To find the thickness of a film with (001) faces that gives MgSiO3 (C2/m) an ionisation energy of 6.058 eV (within 0.020 eV), I ran a series of PBE calculations in VASP 6.6.1. The set of settings is fixed at 5.6, 11.1, 16.7 and 22.2 Å, and runs outside that set are not possible.

The first run, at 16.7 Å, gives 6.019 eV. Too low so far. To see which way the value moves, a second run at 11.1 Å is needed, and it gives 6.065 eV. That counts as a match for the target, and the search is finished after two runs.